There are 12 crystals that contain niobium to choose from, and the one wanted has a density of states near the Fermi level of 0.36 states/eV per atom, to within 0.03 states/eV per atom. Its density of states near the Fermi level is found by calculations with PBEsol in VASP 6.6.1, done for one candidate after another. Earlier calculations give the mean nearest-neighbour distance for every candidate, as shown in the following table.

| candidate | mean nearest-neighbour distance (Å) |
|---|---|
| RbNb2O5 (Cmmm) | 2.1001 |
| TaNbV2Si4 (Pmm2) | 2.5519 |
| NbSO (Pmn2_1) | 2.0813 |
| TiNbWC3 (P3m1) | 2.1720 |
| TiNb2VSi4 (Pmm2) | 2.5577 |
| Zr2HfNbSi4 (Pmmm) | 2.6682 |
| HfNbGe2 (P4/mmm) | 2.6383 |
| TiNbAl3Ni3 (R3m) | 2.4645 |
| Nb3AlPtW3 (R3) | 2.5850 |
| Ti9Nb (P-6m2) | 2.8346 |
| Nb4C3 (R3m) | 2.1825 |
| HfNbIr6 (Fm-3m) | 2.7582 |

Earlier results for crystals that contain niobium show that those with a larger mean nearest-neighbour distance mostly also have a higher density of states near the Fermi level. This was used to guide the choice of candidates.

The search starts with Zr2HfNbSi4, which gives 0.49 states/eV per atom. This is too high, so the next candidate has a smaller mean nearest-neighbour distance: TiNb2VSi4, with 2.5577 Å. It gives 0.49 states/eV per atom. The result lies above the target, so TiNbAl3Ni3 is tried next, as its mean nearest-neighbour distance is smaller (2.4645 Å). It gives 0.35 states/eV per atom. Since this lies within the tolerance, this crystal is the one being searched for.